The task is to find the pressure giving Si2GeN4 (Pm) a mean nearest-neighbour distance of 1.7713 Å, to within 0.0020 Å. Runs are done with GFN1-xTB in tblite 0.8.0. At present, runs can be done only at 0, 5, 10 and 20 GPa.

The first run, at 0 GPa, gives 1.7837 Å.

So far the result is too high, and pressure usually brings the atoms closer together. The search therefore moves to 5 GPa, giving 1.7719 Å.

The result meets the target of 1.7713 Å within tolerance, and the search is complete.